We searched for the biaxial strain in the (0001) plane at which the density of LaPrCl6 (P-6) equals 3.980 g/cm³ to within 0.006 g/cm³. All runs used PBEsol as implemented in VASP 6.6.1. Only the settings 0, +0.8, +1.6 and +2.4 % can be computed.

The first run, at 0 %, gave 4.051 g/cm³.

So far the result is too high. It is known that stretching a crystal usually lowers its density. The search therefore moves to +1.6 %. There the value is 3.978 g/cm³. This lies within the tolerance of the target value. No further runs are needed.